The search covered 11 crystals of space group Pmm2 that contain ruthenium, and the aim was a mean nearest-neighbour distance of 2.5523 Å, within 0.0090 Å. The mean nearest-neighbour distance was obtained for each candidate in turn with PBEsol in GPAW.

Before the search, the mean atomic mass of every candidate was available. These values are listed in the table that follows.

| candidate | mean atomic mass (u) |
|---|---|
| CoCuRu2 | 81 |
| CoRhRu2 | 91 |
| Al4Co2RhRu | 54 |
| NiRu | 80 |
| IrRu3 | 124 |
| CoNiRu2 | 80 |
| RhRu3 | 102 |
| Nb2RuWC4 | 65 |
| CoRu3 | 91 |
| PtRuW2 | 166 |
| Ag2AuRu | 128 |

The selection was guided by earlier results for crystals of space group Pmm2 that contain ruthenium, in which the mean nearest-neighbour distance was mostly larger where the mean atomic mass was higher.

1. For Nb2RuWC4, the first candidate, the mean nearest-neighbour distance was 2.1946 Å.
2. The result fell short of the target, and a candidate with a higher mean atomic mass was chosen, Ag2AuRu at 128 u. This gave 2.7085 Å.
3. A linear estimate from the last two results placed the target near a mean atomic mass of 109 u. The closest remaining candidate was RhRu3, with 102 u, which gave 2.6348 Å.
4. This was too high, so a crystal with a lower mean atomic mass was taken next: CoCuRu2, whose mean atomic mass was 81 u. It gave 2.5579 Å.

This crystal matched the target, and the search was complete after four runs.